This part of the data set looks for a crystal among 11 crystals of four elements whose effective electron mass is 0.31 mₑ, to within 0.04 mₑ. Candidates are calculated one after the other with PBEsol in VASP 6.6.1. The following table lists the candidates together with their band gap, which earlier calculations had already provided.

```
candidate   structure  band gap (eV)
AuSbP2O7           C2           1.88
Ti2SnPb3O9         Cm           2.25
HfSi2GeO8        Imm2           2.77
K4Ag2BiAs        Amm2           0.99
KLiHgTe2        I-4m2           0.52
ScAl2InS6          R3           1.89
TaPb2BiO6       Fm-3m           0.46
Zn2CdHgS4          Pm           0.75
ZrZn2SiO6          R3           3.47
Mg2GeSe2O2         Cm           0.63
YSc2InN4          R3m           0.68
```

Since earlier results for crystals of four elements show that those with a larger band gap mostly also have a larger effective electron mass, the band gap served as a guide in choosing the next candidate.

Calculating AuSbP2O7 first yields an effective electron mass of 1.17 mₑ. To bring the value down, the search turns to TaPb2BiO6, which has a smaller band gap of 0.46 eV. Its result is 0.32 mₑ. That result matches the target of 0.31 mₑ, so this crystal is the one that was sought.